### The density of Sc5AlInN7 (Cm) as a function of biaxial strain in the (001) plane

The task is to find the biaxial strain in the (001) plane at which Sc5AlInN7 (Cm) has a density of 5.067 g/cm³, to within 0.009 g/cm³. The calculations use PBEsol in VASP 6.6.1. The calculations can be set up for the following settings and no others: -2.4, -1.6, -0.8 and 0 %.

The first run, at 0 %, gives 5.002 g/cm³.

The value so far is too low. Since stretching a crystal usually lowers its density, the next run uses −1.6 %. It gives 5.122 g/cm³.

The last two runs define a line that meets the target near −0.87 %. Running at −0.8 %, the nearest setting, gives 5.062 g/cm³.

This meets the target of 5.067 g/cm³ within the tolerance, and the search stops.